At which biaxial strain in the (001) plane does the band gap of AlB3PN3 (Cm) come to 0.43 eV, within 0.03 eV? This question is addressed by PBEsol calculations performed with VASP. No settings other than 0, +1, +2 and +3 % were included in the calculations.

At +1 %, the first run returns 0.66 eV. The value so far is above the target. To establish the direction of change, a second run is made at 0 %, returning 0.43 eV. Agreement with 0.43 eV is thus achieved within the tolerance, concluding the search after two runs.